# Mean nearest-neighbour distance of Ti2C (R-3m) as a function of biaxial strain in the (10-10) plane

Target: a mean nearest-neighbour distance of 2.0873 Å ± 0.0008 Å for Ti2C (R-3m), by adjusting the biaxial strain in the (10-10) plane. Calculations: PBEsol, GPAW. Runs are restricted to -1.5, -1, -0.5 and 0 %, and no other settings can be requested.

We start at -1.5 % and obtain 2.0850 Å. The value so far is too low. Since stretching a crystal usually moves its atoms apart, the next setting is -1 %, which gives 2.0892 Å. The search ends without a match. The target of 2.0873 Å falls between the results of the neighbouring settings -1.5 % and -1 %, and both miss it by more than the tolerance. -1 % comes closest, at 2.0892 Å. Linear interpolation puts the target near -1.23 %.